Using PBE+D3(BJ) in GPAW 26.7.0, we search for the biaxial strain in the (0001) plane that gives Al4Se3S (P3m1) a band gap of 1.32 eV, within 0.01 eV. Calculations were possible only at -1.5, -1, -0.5 and 0 %.

Starting with −1 %, we get 1.29 eV. The result falls short of the target, and one run gives no direction, so the next run is at −0.5 %. It gives 1.25 eV.

From the last two runs, a linear estimate gives about −1.38 %. We take the nearest available setting, −1.5 %, and obtain 1.32 eV. With this result inside the tolerance, we can stop the search.